The share of Ir replaced by Cu at which YIr (CsCl type) reaches the wanted volume per atom

We looked for the share of Ir replaced by Cu that brings the volume per atom of YIr (CsCl type) to 19.362 Å³, with a tolerance of 0.040 Å³, using PBEsol in VASP. The runs were limited to 0, 25, 50, 75 and 100 %, so no other settings were available to us.

At 75 %, the result is 19.813 Å³. Since this is too high and we do not yet know which way the value changes, we also ran 100 %, which gives 20.074 Å³.

A linear estimate based on the last two runs gives about 32 %. We ran 25 %, as close to that as possible, and obtained 19.505 Å³. A straight line through the last two runs reaches the target at about 6 %. The nearest setting we can use is 0 %, and it gives 19.370 Å³. That is within the tolerance, so the search stops here.